# Screening crystals that contain carbon for a wanted minimum direct gap

The question for this entry: which of 9 crystals that contain carbon has a minimum direct gap of 3.06 eV, within 0.20 eV? We calculate the minimum direct gap with PBE0@PBE in GPAW, one candidate at a time. Keep in mind that the geometries were taken from a PBEsol relaxation done beforehand. The candidates and their known mean atomic mass are listed in the table below.

| candidate | structure | mean atomic mass (u) |
|---|---|---|
| GeC2O6 | C222 | 21.41 |
| SnC | zinc blende | 65.36 |
| Si3CO8 | C2 | 18.69 |
| Si2GeC3 | I-4m2 | 27.47 |
| HfSi2C3 | Cmc2_1 | 45.12 |
| SiGe3C4 | P-43m | 36.75 |
| Mg3TeC | Pm-3m | 42.51 |
| Si5SnC6 | P31m | 27.60 |
| Si3CO8 | Cmmm | 18.69 |

To pick candidates we lean on earlier results for crystals that contain carbon: those with a higher mean atomic mass mostly have a smaller minimum direct gap.

First up is Si3CO8 (C2), with a result of 8.66 eV. To bring the value down we choose a higher mean atomic mass: HfSi2C3 has 45.12 u and gives 1.44 eV. The linear estimate says a mean atomic mass of about 39.19 u. We pick SiGe3C4, whose mean atomic mass of 36.75 u is the closest available, and obtain 3.13 eV. This is close enough to the target of 3.06 eV, and the search ends with this crystal after three runs.